**Selecting from crystals of space group Pmm2 by minimum optical phonon frequency**

Which of 11 crystals of space group Pmm2 has a minimum optical phonon frequency of 134.4 cm⁻¹, to within 2.0 cm⁻¹? We calculate the minimum optical phonon frequency with MACE-MPA-0 in MACE, one candidate at a time.

We start from values of bulk modulus that were already calculated for every candidate:

| candidate | bulk modulus (GPa) |
|---|---|
| Nb3Co2Ni2Si5 | 164.1 |
| Ti2CuPd | 135.4 |
| Ti2NbCo8Cu | 200.2 |
| NbVCN | 335.6 |
| In3Cu4Sn | 65.7 |
| In2CuAg | 40.1 |
| Zr4Hf3In | 98.0 |
| Cu6Ag6Sn3Sb | 77.5 |
| GaTlSeO | 44.8 |
| Al4As3P | 87.6 |
| TaAlCo5Ru | 198.5 |

Among crystals of space group Pmm2, a higher bulk modulus has mostly gone together with a higher minimum optical phonon frequency in earlier results, and this guides our choice. Starting with In3Cu4Sn, we obtain 38.4 cm⁻¹. Too low, then, and so the next candidate should have a higher bulk modulus. We take NbVCN (335.6 GPa) and find 134.5 cm⁻¹. This is the crystal we were looking for, and the search ends here after two runs.